Which of the crystals that contain oxygen meets a target volume per atom

Calculations with r2SCAN+rVV10 in the unnamed code search 12 crystals that contain oxygen for a volume per atom of 12.632 Å³, within 0.300 Å³, one candidate at a time. The known mean atomic mass of the candidates is collected in the following table.

```
candidate  structure  mean atomic mass (u)
MgO2            Pa-3                    19
TiO2        I4_1/amd                    27
TlSbO2      I4_1/amd                    90
Mg2ZnO3         Immm                    27
Sr2SO         P4/mmm                    56
ZnO        CsCl type                    41
La2O3          P-3m1                    65
MgHg2O3         Cmmm                    79
BaTiO3          P4mm                    47
BaTiO3            P1                    47
EuO        rock salt                    84
HfO2        fluorite                    70
```

Among crystals that contain oxygen, a higher mean atomic mass mostly goes with a larger volume per atom, as earlier results show. The search uses this to pick candidates.

We begin with La2O3 and obtain 16.239 Å³.

Since the value is too high, the search moves to BaTiO3 (P4mm), whose mean atomic mass is lower at 47 u. Its result is 12.796 Å³.

The search therefore ends with this crystal, after two runs.